Searching crystals that contain bismuth for a target formation energy

Which of 14 crystals that contain bismuth has a formation energy of 0.3651 eV/atom, within 0.0700 eV/atom? We calculate the formation energy one candidate at a time with PBEsol in VASP.

The table below lists the volume per atom of each candidate from earlier calculations.

```json
[
  {"candidate": "AgAu3Bi4O8", "structure": "Imm2", "volume per atom (Å³)": 17.61},
  {"candidate": "PdBiTe", "structure": "P2_13", "volume per atom (Å³)": 24.48},
  {"candidate": "InAu3Bi", "structure": "P2/m", "volume per atom (Å³)": 22.31},
  {"candidate": "LaV2BiO8", "structure": "I-4m2", "volume per atom (Å³)": 14.61},
  {"candidate": "AgBiSCl2", "structure": "Cmcm", "volume per atom (Å³)": 23.25},
  {"candidate": "AlGa3Bi3As", "structure": "Pmm2", "volume per atom (Å³)": 29.30},
  {"candidate": "Bi4SbAs3", "structure": "R3m", "volume per atom (Å³)": 28.75},
  {"candidate": "ScBi3S2O4", "structure": "Amm2", "volume per atom (Å³)": 16.56},
  {"candidate": "Ag5BiS4", "structure": "Cmc2_1", "volume per atom (Å³)": 20.13},
  {"candidate": "SiPbBi2", "structure": "R3m", "volume per atom (Å³)": 33.80},
  {"candidate": "Cd6BiAs3", "structure": "R-3m", "volume per atom (Å³)": 25.95},
  {"candidate": "AuBiSe4", "structure": "P2/m", "volume per atom (Å³)": 25.22},
  {"candidate": "ScGe2BiTe4Se", "structure": "Cm", "volume per atom (Å³)": 28.95},
  {"candidate": "Ca2ScMnBi4", "structure": "P-4m2", "volume per atom (Å³)": 27.62}
]
```

We choose candidates using a trend from earlier results for crystals that contain bismuth: where the volume per atom is larger, the formation energy is mostly higher.

The first candidate is ScGe2BiTe4Se, and its formation energy comes out as −0.4082 eV/atom. We need a higher result, so we take SiPbBi2, with a larger volume per atom of 33.80 Å³. The calculation gives 0.3826 eV/atom. This crystal meets the target of 0.3651 eV/atom, so the search ends after two runs.